Which pressure gives GeC (P3m1) a band gap of 3.7 eV, to within 0.1 eV? Calculations with GFN1-xTB in tblite 0.8.0 are used to find out. Consider only 0, 5, 10 and 20 GPa, since runs at any other setting are not possible here.

A first calculation at 5 GPa gives 3.4 eV.

Too low. To learn which way to move, a second run follows at 10 GPa, giving 3.7 eV.

This meets the target of 3.7 eV within the tolerance. The search ends after two runs.